For FeSi (CsCl type), the surface energy depends on the thickness of a film with (110) faces. Runs with PBEsol in VASP 6.6.1 find the thickness of a film with (110) faces that gives 2.001 J/m², within 0.008 J/m². Runs are possible only at 5.8, 9.7, 13.5 and 17.4 Å.

The first run, at 17.4 Å, gives 1.985 J/m². Run 1 was at an end of the available range. The value was too low. The search continues on the one remaining side. Setting 13.5 Å gives 2.005 J/m². This lies within the tolerance. The search is complete after two runs.